We want to find the biaxial strain in the (001) plane that brings the strain normal to the plane of TaWMo (Fmm2) to -2.837 %, give or take 0.300 %, using EAM in LAMMPS 22 Jul 2025. Runs can be done at -3, -1.5, +1.5 and +3 %, but not at any setting in between or beyond.

A first calculation at +1.5 % yields -1.328 %.

Physics helps here: a crystal that is stretched in a plane usually gets thinner across it. As the current value is too high, we move to +3 %. The result is -2.660 %.

This lies within the tolerance, and we stop here after two runs.